### Screening crystals of space group R3m for a target bulk modulus

The task was to identify which of 13 crystals of space group R3m has a bulk modulus of 125.4 GPa within 4.0 GPa. The bulk modulus was computed successively for individual candidates with PET-OMat-S in UPET.

The mean nearest-neighbour distance of each candidate, known from earlier calculations, is listed in the following table.

| candidate | mean nearest-neighbour distance (Å) |
|---|---|
| CaMnSeS | 2.7274 |
| TaCu3SeS3 | 2.3467 |
| HfSi3Ge2C2 | 2.1433 |
| Al7As6P | 2.4588 |
| Al3In2Sb4P | 2.6426 |
| VInGeC | 2.0873 |
| CrCdTeSe | 2.6407 |
| YAlN2 | 2.0048 |
| BeGeAsP | 2.2570 |
| Mg2Zn5CdSe8 | 2.5117 |
| Al2Ni2Cu3 | 2.4893 |
| Co2IrRuSi8 | 2.3609 |
| Ga7Sb6P | 2.6199 |

For crystals of space group R3m, earlier results indicate that the bulk modulus is mostly lower where the mean nearest-neighbour distance is larger. The search made use of this relation.

The first candidate, CrCdTeSe, gives a bulk modulus of 40.6 GPa. The value lies below the target. The next candidate, HfSi3Ge2C2, has a smaller mean nearest-neighbour distance of 2.1433 Å and gives 117.3 GPa. Linear estimation from the two most recent results points to a mean nearest-neighbour distance of about 2.0908 Å. Among the remaining crystals, VInGeC, with 2.0873 Å, is closest and gave 70.7 GPa. The result for VInGeC runs counter to the rule of thumb, and the mean nearest-neighbour distance therefore cannot be the only consideration. Since the result is too low, YAlN2, whose mean nearest-neighbour distance is smaller at 2.0048 Å, was calculated next, giving 127.4 GPa. With the tolerance met, this crystal is identified as the one sought.